The task is to find the share of Ce replaced by Zr that gives CeO2 (fluorite) a lattice parameter a of 5.3807 Å within 0.0200 Å. Each run is a MACE-MPA-0 calculation in MACE. Runs are restricted to the following settings: 0, 25, 75 and 100 %.

The first run is at 75 % and gives 5.2353 Å.

The value is below the target. With a single point the direction is unknown, so I tried 25 % next, which gives 5.3848 Å.

With this result inside the tolerance, the search is complete after two runs.

An interpolation between the runs puts the exact value of 5.3807 Å at roughly 26.4 %.